# Crystals that contain chlorine: selection of a candidate by band gap

This search examines 13 crystals that contain chlorine for a band gap of 4.6 eV, with a tolerance of 0.2 eV. Each candidate is calculated individually with vdW-DF-cx, using SIESTA 5.4.2. For each candidate, the formation energy is available from earlier calculations. The values are as follows.

| candidate | formation energy (eV/atom) |
|---|---|
| CsRb3Cl4 (Im-3m) | -2.396 |
| TiBN2Cl (I-4m2) | -1.166 |
| AlAgNCl (R3m) | 0.026 |
| K3LaCl6 (Fm-3m) | -2.295 |
| LaYCl6 (P-6) | -2.612 |
| WMoN2Cl2 (P-6m2) | -0.277 |
| Ti2Br3Cl5 (P1) | -1.784 |
| TiHgCl2O2 (Pmm2) | -1.830 |
| ZrBN2Cl (I-4m2) | -1.446 |
| ZrPCl (P-4m2) | -1.027 |
| Cs4ZnHgCl8 (Pm) | -1.918 |
| Ti2I3Cl3 (Pm) | -1.622 |
| Ag3SCl2 (Immm) | -0.397 |

Earlier results for crystals that contain chlorine show that those with a higher formation energy mostly have a smaller band gap. This guides the choice of candidates. The first candidate is ZrPCl, with a calculated band gap of 0.5 eV. This is too low, so a crystal with a lower formation energy is taken next. The choice is CsRb3Cl4, with a formation energy of -2.396 eV/atom, and it gives 5.4 eV. The last two results, joined by a straight line, point to a formation energy of about -2.172 eV/atom. Calculation for the nearest remaining candidate, K3LaCl6 with -2.295 eV/atom, returns 4.6 eV. This result matches the target within the tolerance, so the crystal is the one being looked for. The search required three runs.